**A search over films with (11-20) faces that contain selenium for a given ionisation energy**

Which of the 11 films with (11-20) faces that contain selenium reaches an ionisation energy of 5.0 eV, within 0.1 eV? The candidates are calculated in turn with PBEsol, using VASP. Earlier calculations give the band gap for each candidate, as shown below.

```
candidate          crystal structure   film  band gap (eV)
Cd2SeS(11-20)                    R3m  4.2 Å          2.000
Hg5Se4S(11-20)                   R3m  4.3 Å          1.146
Cd2TeSe(11-20)                  P3m1  4.4 Å          2.198
Be3HgSe2S2(11-20)                R3m  3.6 Å          2.644
Hg5Te2Se2S(11-20)                R3m  4.4 Å          1.199
Pb2SeS(11-20)                   R-3m  4.2 Å          1.636
Mg3HgSe2S2(11-20)               P3m1  6.2 Å          2.088
Sn3Te2Se(11-20)                P-3m1  4.4 Å          0.961
ZnAlAsSe(11-20)                  R3m  6.0 Å          0.977
BaTiSe3(11-20)                  P3m1  6.8 Å          1.292
Bi2TeSe(11-20)                  R-3m  4.7 Å          0.243
```

For films with (11-20) faces that contain selenium, earlier results indicate that a larger band gap mostly goes with a higher ionisation energy, and the choice of candidates is guided by this. We begin with Cd2TeSe(11-20), which gives 5.7 eV. Since the value lies above the target, BaTiSe3(11-20) follows, with its smaller band gap of 1.292 eV. It yields 5.0 eV. This agrees with the target of 5.0 eV within the tolerance, which identifies the crystal sought after two runs.